Question: which share of Si replaced by Sn gives SiC (zinc blende) a mean nearest-neighbour distance of 2.0165 Å, within 0.0100 Å? It is answered by runs with PET-OMAD-S in UPET 0.3.1. Runs can be done only at 0, 25, 50, 75 and 100 %.

Run one is made at 25 % and gives 1.9391 Å. The result lies below the target. To find the direction, a second run is made at 50 %: 1.9816 Å. Drawing a straight line through the last two results puts the target at about 71 %, so 75 % is run next and gives 2.0174 Å. This is within the tolerance, so the search ends here.